We seek the biaxial strain in its plane that brings the band gap of GeSe (single layer) to 1.07 eV, within 0.03 eV, using LDA calculations in VASP 6.6.1. Only the settings -1.5, 0, +1.5 and +3 % are available for calculation.

The first run is at 0 % and gives 0.81 eV. The result falls short of the target. To find the direction, a second run is made at −1.5 %, giving 0.56 eV. A straight line through the last two runs reaches the target at about +1.6 %. The nearest available setting is +1.5 %, which gives 0.96 eV. By a straight line through the last two points, the target lies at about +2.3 %. Next run at +3 %, the nearest possible setting, gives 1.08 eV. This is close enough to the target, and the search ends here after four runs.